The aim is to find the biaxial strain in the (10-10) plane that brings the mean nearest-neighbour distance of NbVPC (P-6m2) to 2.2193 Å, with a tolerance of 0.0020 Å. Runs were done with PBE in CP2K. It should be kept in mind that calculations are possible at -2.4, -1.6, -0.8 and 0 % and at no other settings.

The initial run was done at 0 % and yields 2.2296 Å. The value so far is too high. Since stretching a crystal usually moves its atoms apart, the next run uses −1.6 %, which gives 2.2072 Å. The linear estimate based on the last two points is about −0.74 %. Since −0.8 % is the nearest setting that can be used, it was run next and yields 2.2183 Å. That lies within the tolerance, and no further runs were needed.